Finding the share of Ru replaced by Ni that gives AlRu (CsCl type) a chosen mean nearest-neighbour distance

At what share of Ru replaced by Ni does the mean nearest-neighbour distance of AlRu (CsCl type) reach 2.53 Å, to within 0.01 Å? We answer this with calculations using r2SCAN in the unnamed plane-wave code. Only the settings 0, 25, 50, 75 and 100 % are open to calculation, and no values in between can be tried.

At 75 %, the starting point, the result is 2.51 Å. The value is too low, but from one run we cannot tell the direction. So we try 100 %, which gives 2.48 Å. By a straight-line estimate from the two latest runs, we need about 58 %. The closest setting is 50 %, which gives 2.53 Å. This meets the tolerance, and no further runs are needed.